For Nb3VC2N2 (Cm), I searched for the strain along [001] under uniaxial stress that sets its mean nearest-neighbour distance to 2.160 Å, within 0.001 Å, using PET-OMat-S in UPET. Only the following settings could be computed: -1, 0, +1 and +2 %.

I started at 0 % and got 2.167 Å. So far the value was too high. It is well established that stretching a crystal usually moves its atoms apart, so the next setting to try was −1 %, and it gave 2.160 Å. This falls within the tolerance, and I stopped there.